**Finding the share of O replaced by N that gives Si2GeO6 (C2) a chosen lattice parameter b**

This section asks what share of O replaced by N brings the lattice parameter b of Si2GeO6 (C2) to 4.9746 Å. A tolerance of 0.0030 Å applies, and the calculations use MACE-MPA-0 in MACE. Runs can be carried out at 0, 2.78, 4.17 and 16.67 %, and at no other setting.

At 16.67 %, the first calculation gives 5.0262 Å. The first run used an extreme setting, and its value was too high. Only settings on one side therefore remain. The next run uses 2.78 %. It gives 4.9873 Å. The value moved toward the target but did not reach it. A run further along, at 0 %, gives 4.9737 Å. The target of 4.9746 Å is thus met within the tolerance. The search ends after three runs.

For reference, the runs are listed below. The order follows the sequence of the calculations.

| share replaced (%) | b (Å) |
|---|---|
| 16.67 | 5.0262 |
| 2.78 | 4.9873 |
| 0 | 4.9737 |